Setting the transverse strain of KCl (CsCl type) through control of strain along [111] under uniaxial stress

This section determines the strain along [111] under uniaxial stress at which the transverse strain of KCl (CsCl type) reaches 0.720 %, within 0.070 %. The answer is obtained from PBEsol calculations in VASP. The available runs are restricted to the settings -2, -1, +1 and +2 %.

A first calculation at −1 % gives 0.355 %.

The last value was too low. Because a crystal that is stretched in one direction usually shrinks across it, the search continued at −2 %, where the value is 0.713 %.

The result agrees with the target of 0.720 % within the tolerance, so no further run is needed.